Calculations with PBE in Quantum ESPRESSO 7.5 are used to find which of 14 films that contain silver has a surface energy of 0.549 J/m². Candidates are taken one by one, and a deviation of up to 0.030 J/m² is accepted. Known values of the mean nearest-neighbour distance, from earlier calculations, are listed for each candidate below.

| candidate | crystal structure | film | mean nearest-neighbour distance (Å) |
|---|---|---|---|
| AlAg(11-20) | WC type | 5.9 Å | 2.6607 |
| In3NiAg(11-20) | P3m1 | 9.3 Å | 2.7018 |
| Ag2Au(0001) | CdI2 type | 7.2 Å | 2.9301 |
| YAgPb(10-10) | P-62m | 6.5 Å | 2.9870 |
| Ti2Ag(110) | I4/mmm | 10.4 Å | 2.7809 |
| AgBiS(010) | Pnma | 4.4 Å | 2.4600 |
| BaAgRhAs2(100) | I-4m2 | 6.7 Å | 2.6597 |
| BaAg2SnS4(001) | I222 | 8.3 Å | 2.5378 |
| LiAg(10-10) | NiAs type | 7.6 Å | 2.7293 |
| La2AgIrSb2(11-20) | R3m | 4.7 Å | 2.7718 |
| CuAgAu2Sn2(100) | Immm | 6.0 Å | 2.7287 |
| Ca2Ag7(001) | Cmcm | 14.3 Å | 2.9117 |
| CaAgP(10-10) | P-62m | 6.1 Å | 2.6864 |
| AgAu(11-20) | WC type | 5.8 Å | 2.7790 |

For films that contain silver, earlier results show that the surface energy is mostly higher where the mean nearest-neighbour distance is larger. This helps in choosing which candidate to try.

The first calculation, for Ag2Au(0001), gives 0.878 J/m². That is too high, so the next candidate has a smaller mean nearest-neighbour distance: Ti2Ag(110), with 2.7809 Å. It gives 1.846 J/m². Contrary to the rule of thumb, Ti2Ag(110) takes the value away from the target. So the mean nearest-neighbour distance does not settle everything. The search proceeds. Since the value is too high, AgBiS(010) is chosen next for its smaller mean nearest-neighbour distance, 2.4600 Å. It gives 0.210 J/m². The last two results, on a straight line, point to a mean nearest-neighbour distance of about 2.5265 Å. Among those left, BaAg2SnS4(001) is closest with 2.5378 Å. Its result is 0.204 J/m². The rule of thumb fails for BaAg2SnS4(001), whose result moved away from the target. The mean nearest-neighbour distance is only part of the picture. The search goes on. Since the value is too low, AlAg(11-20) is chosen next for its larger mean nearest-neighbour distance, 2.6607 Å. It gives 0.817 J/m². A straight line through the last two results puts the target at a mean nearest-neighbour distance of about 2.6070 Å. Of the remaining candidates, BaAgRhAs2(100) comes nearest, with 2.6597 Å, and gives 0.543 J/m². That matches the target of 0.549 J/m², so this is the crystal sought. The search stops here.